# Finding the pressure that gives Cd4SeS3 (Cm) the wanted lattice parameter a

Using Stillinger-Weber in LAMMPS, I search for the pressure at which the lattice parameter a of Cd4SeS3 (Cm) equals 15.064 Å, within 0.020 Å. I can only run the calculation at the following settings: 0, 2, 4 and 6 GPa.

I start with a run at 0 GPa and obtain 15.394 Å. My result is too high at this point. Since pressure usually shortens the lattice parameters, the next setting should be 2 GPa. It gives 15.227 Å. If I draw a straight line through the last two results, it meets the target near 4.0 GPa. I run the closest available setting, 4 GPa, and obtain 15.077 Å. That is close enough to the target of 15.064 Å, and I stop after three runs.